# Selection of crystals that contain germanium with a given bulk modulus

Among 12 crystals that contain germanium, a crystal with a bulk modulus within 6.0 GPa of 154.4 GPa is sought. Each candidate is calculated in turn with PET-MAD-S 1.6, using UPET.

The table below lists the volume per atom of each candidate from earlier calculations.

```
candidate	structure	volume per atom (Å³)
GeSn2Pb	R3m	33.96
TiWGe2	Pmm2	15.66
ZrPd3Si3Ge	Pm	15.82
Ru2SiGe	P-3m1	13.00
Si9Ge2PbC12	P3m1	11.20
Si5Ge2Pb5	Pmm2	28.79
Hf3Rh3Si2Ge	P-6	15.74
Hf4PdPt3Ge4	P-43m	19.06
GeSn3Pb2	Imm2	35.36
Ge3Sn3P6N2	P-6	23.08
Li4La4SiGe5	Cm	21.67
GePb4C3	Amm2	22.08
```

Earlier results for crystals that contain germanium show that those with a larger volume per atom mostly have a lower bulk modulus. This trend guides the choice of candidates.

1. For the first candidate, Si5Ge2Pb5, the bulk modulus comes out as 52.5 GPa.
2. Being below the target, this calls for a smaller volume per atom. ZrPd3Si3Ge, at 15.82 Å³, gives 125.3 GPa.
3. The value is too low, so we turn to Ru2SiGe, whose volume per atom is smaller at 13.00 Å³. Its result is 214.2 GPa.
4. A linear estimate from the last two results places the target near a volume per atom of 14.90 Å³. The closest remaining candidate is TiWGe2, at 15.66 Å³, with 149.0 GPa.

With a result inside the tolerance, this is the crystal sought, found after four runs.